# Target electron affinity: a search through single layers

Which of 10 single layers reaches an electron affinity of 2.98 eV? A deviation of up to 0.10 eV is accepted. The candidates are calculated one after the other, using RPBE in GPAW 26.7.0.

Input data: the band gap of each candidate, from earlier calculations.

```
candidate  band gap (eV)
InSe               1.300
AlP                2.261
AlN                2.842
BP                 0.950
SnSe2              0.868
ZrSeS              0.848
BN                 4.554
B3P2N              0.954
BSb                0.356
WTe2               1.007
```

Earlier results cover single layers. Within this group, the electron affinity is mostly smaller when the band gap is larger. This trend guides the next choice. First, BP is tried. Its electron affinity is 4.13 eV. Since the value is too high, AlP follows. Its band gap of 2.261 eV is larger. The calculation gives 3.01 eV. This crystal matches the target of 2.98 eV. The search is complete after two runs.